Calculations with PET-MAD-S 1.6 in UPET 0.3.1 are used to find the pressure at which the lattice parameter a of ZrTiN2 (P4/mmm) comes to 3.138 Å, within 0.002 Å. Runs are possible at 0, 2, 4 and 8 GPa, and not at any setting in between.

At 0 GPa, the first run yields 3.147 Å. Here the value is too high, and pressure usually shortens the lattice parameters. This points to 2 GPa as the next setting, which yields 3.138 Å. This is within the tolerance of the target, so the search ends after two runs.